Calculations with PBEsol, carried out in Quantum ESPRESSO, were used to determine the share of Al replaced by Ti at which the density of AlRu (CsCl type) equals 8.27 g/cm³ within 0.03 g/cm³. Results exist for the settings 0, 25, 50, 75 and 100 % only. Intermediate settings were not computed.

At 75 %, the initial calculation yields 8.62 g/cm³. The result lies above the target. To establish the direction, a second calculation is performed at 25 %, which yields 8.26 g/cm³. The result is close enough to 8.27 g/cm³, so no further runs are needed. The search took two runs.